The search covers 12 crystals of space group P3m1. For each candidate, VASP calculates the density with PBEsol. The target is 4.3 g/cm³, with a tolerance of 0.3 g/cm³.

The table below gives the known mean atomic mass of each candidate.

```json
[
  {"candidate": "TaNbWC3", "mean atomic mass (u)": 82.3},
  {"candidate": "MgCdHg8Se10", "mean atomic mass (u)": 126.6},
  {"candidate": "Zr2Hf3W3C4", "mean atomic mass (u)": 109.8},
  {"candidate": "BeHgS2", "mean atomic mass (u)": 68.4},
  {"candidate": "InNiAg", "mean atomic mass (u)": 93.8},
  {"candidate": "Ga2In2SbAs3", "mean atomic mass (u)": 89.5},
  {"candidate": "Ni2AgSn2", "mean atomic mass (u)": 92.5},
  {"candidate": "AlGaIn4P6", "mean atomic mass (u)": 61.8},
  {"candidate": "MgMn4Cd3O8", "mean atomic mass (u)": 44.3},
  {"candidate": "Ti3V3Si2C4", "mean atomic mass (u)": 33.4},
  {"candidate": "MgZnCd2S4", "mean atomic mass (u)": 55.3},
  {"candidate": "SrHfCO", "mean atomic mass (u)": 73.5}
]
```

In earlier results for crystals of space group P3m1, the mean atomic mass and the density mostly rise together. Candidates with a higher mean atomic mass are therefore expected to have a higher density. This guides the choice. Ni2AgSn2 is calculated first. It gives 9.2 g/cm³. The value is too high. MgZnCd2S4 is calculated next, because its mean atomic mass of 55.3 u is lower. The result is 4.0 g/cm³. The target of 4.3 g/cm³ is met by this crystal. The search stops after two runs.